## Finding the strain along [111] under uniaxial stress that gives TaCo3 (Cu3Au type) the wanted transverse strain

Which strain along [111] under uniaxial stress gives TaCo3 (Cu3Au type) a transverse strain of -0.434 %, within 0.090 %? Calculations with EAM in LAMMPS 22 Jul 2025 settle this. The workflow accepts only -3, -1.5, +1.5 and +3 % as settings, so the answer has to come from this list.

We start at -3 % and get 0.928 %. So far the result is too high. We know that a crystal that is stretched in one direction usually shrinks across it, so the next run uses -1.5 % and gives 0.443 %. A straight line through the last two runs reaches the target at about +1.2 %. The nearest available setting is +1.5 %, which gives -0.406 %. That is close enough to the target of -0.434 %, and the search ends.